This search looks for the strain along [0001] under uniaxial stress that brings the maximum zone-centre phonon frequency without LO shift of Si5Ge (P-3m1) to 532.41 cm⁻¹, within 1.00 cm⁻¹, using Tersoff in LAMMPS. Calculations are available at -2, -1, 0, +1 and +2 % and at no other settings.

First run at 0 % gives 528.42 cm⁻¹. This falls short, and the right direction is not yet known. A second run at +1 % gives 524.26 cm⁻¹.

By a straight line through the last two points, the target lies at about -1.0 %. The run at -1 %, the closest setting available, gives 535.78 cm⁻¹. Neither -1 % nor 0 % is within the tolerance, although 532.41 cm⁻¹ falls between their results and no available setting lies between them. Best: -1 %, 535.78 cm⁻¹. Interpolating linearly gives about -0.5 %.

All runs above, in order of execution:

```
strain (%)  max. phonon at Γ, no LO shift (cm⁻¹)
0                                         528.42
1                                         524.26
-1                                        535.78
```